## The longitudinal speed of sound of crystals that contain fluorine compared with a target value

Sought: a crystal among 17 crystals that contain fluorine whose longitudinal speed of sound is 3.16 km/s, within 0.10 km/s. The longitudinal speed of sound is obtained with PET-OMAD-S in UPET, for one candidate at a time.

Earlier calculations provide the volume per atom of every candidate. The values are shown below.

```
candidate	structure	volume per atom (Å³)
RbMgF3	cubic perovskite	13.39
KF	rock salt	18.71
LuOF	R-3m	12.70
Li6H5F	C2/m	7.91
Cs4ClF3	Pm-3m	31.16
SrPbF4	P4/mmm	16.52
Rb4I3F	Pm-3m	44.24
Rb4Br3F	Pm-3m	36.96
BaSiF6	R-3m	13.03
Na4Br3F	Pm-3m	23.62
InF3	R-3c	15.31
KAuF4	I4/mcm	17.24
SrIF	P4/nmm	26.25
RbF	rock salt	22.10
SrBrF	P4/nmm	21.23
PbClF	P4/nmm	19.86
CdPdF6	R-3	13.70
```

Among crystals that contain fluorine, a larger volume per atom has mostly been found together with a lower longitudinal speed of sound in earlier results, and the selection was guided accordingly.

The first candidate is KAuF4, and its longitudinal speed of sound comes out as 2.66 km/s.

A crystal with a smaller volume per atom is required, as the last value is too low. InF3, whose volume per atom is 15.31 Å³, yields 3.12 km/s.

The target 3.16 km/s is thereby met, so this crystal was taken as the one looked for.